In this section I look for the biaxial strain in the (100) plane that brings the minimum direct gap of AlGaO3 (Cm) to 3.207 eV, within 0.010 eV, with calculations done in Quantum ESPRESSO at the PBE level. Only the settings -2, -1, 0, +1 and +2 % were available for the runs.

I started with a run at 0 %, which gives 3.147 eV. Since the value is too low and a single run cannot tell which direction to move in, a second run at +2 % was needed, and it gives 3.011 eV.

From a linear estimate based on the last two runs, the target should be reached at about −0.9 %. Running at the nearest available setting, −1 %, gives 3.205 eV. This meets the target of 3.207 eV within the tolerance, which brought the search to an end.